**Crystals of space group R-3m that contain tellurium: identification of a crystal with a specified maximum zone-centre phonon frequency without LO shift**

Task: among 12 crystals of space group R-3m that contain tellurium, find one with a maximum zone-centre phonon frequency without LO shift of 244 cm⁻¹ ± 5 cm⁻¹. Candidates are calculated one by one with r2SCAN in VASP 6.6.1.

The volume per atom of each candidate, taken from earlier calculations, is listed below.

| candidate | volume per atom (Å³) |
|---|---|
| Pb2TeSe | 32.08 |
| SnPbTe2 | 33.63 |
| KBiTe2 | 37.24 |
| InSbTe2 | 32.09 |
| Rh3Pb2Te2 | 22.07 |
| CsBiTe2 | 41.52 |
| Pb2TeS | 30.52 |
| ScInTe2 | 30.92 |
| CdPbTe2 | 31.39 |
| TlBiTe2 | 35.68 |
| InBiTe2 | 33.73 |
| Sn2TeSe | 29.53 |

The selection was guided by earlier results for crystals of space group R-3m that contain tellurium, according to which those with a larger volume per atom mostly have a lower maximum zone-centre phonon frequency without LO shift. Starting with SnPbTe2, a maximum zone-centre phonon frequency without LO shift of 109 cm⁻¹ is obtained. Since the result is too low, Rh3Pb2Te2 follows, its volume per atom being smaller at 22.07 Å³. It gives 241 cm⁻¹. With this result the search ends, since this crystal is the one being looked for.